We seek the biaxial strain in the (100) plane at which Al5Cu3AgAu (Cm) attains a mean nearest-neighbour distance of 2.4842 Å, within 0.0020 Å, using PBE calculations in GPAW. Calculations are, however, available only at -3, -2, -1 and 0 %, so the answer must be drawn from these settings alone.

The calculation at −1 % returns 2.5034 Å. It is known that stretching a crystal usually moves its atoms apart. As the result obtained so far is too high, the search moves accordingly to −2 %, where the value is 2.4925 Å. A straight line through the last two runs reaches the target at about −2.8 %. The nearest available setting is −3 %, which gives 2.4830 Å. The target of 2.4842 Å is thereby met to within the tolerance, and the search stops here.